The aim is to find the strain along [001] under uniaxial stress that brings the minimum direct gap of BeBr2 (Ibam) to 5.80 eV, within 0.01 eV. We answer this with revPBE+D3(BJ) in GPAW 26.7.0. The geometries stem from an earlier relaxation at the PBE+D3(BJ) level. The available settings are limited to -3, -1.5, 0, +1.5 and +3 %.

At 0 %, the first calculation yields 5.76 eV.

The value falls short of the target. To find the direction, we run a second calculation at +1.5 %, which gives 5.72 eV.

A straight line through the last two runs reaches the target at about -1.5 %. The nearest available setting is -1.5 %, which gives 5.80 eV.

The search therefore ends after three runs, since the result falls within the tolerance.